### Locating the biaxial strain in the (001) plane at which CaTa3Pb2O9 (P4/mmm) attains a given mean nearest-neighbour distance

Using VASP with PBEsol, we determine the biaxial strain in the (001) plane at which the mean nearest-neighbour distance of CaTa3Pb2O9 (P4/mmm) comes to 2.162 Å, allowing a tolerance of 0.001 Å. Runs are limited to -0.5, 0, +0.5 and +1 %, and no intermediate settings are available.

At +1 %, the starting point, the result is 2.169 Å. So far the value is too high. It is known that stretching a crystal usually moves its atoms apart. The search therefore moves to 0 %, which gives 2.162 Å. With this, the target of 2.162 Å is met within the tolerance, and the search stops here.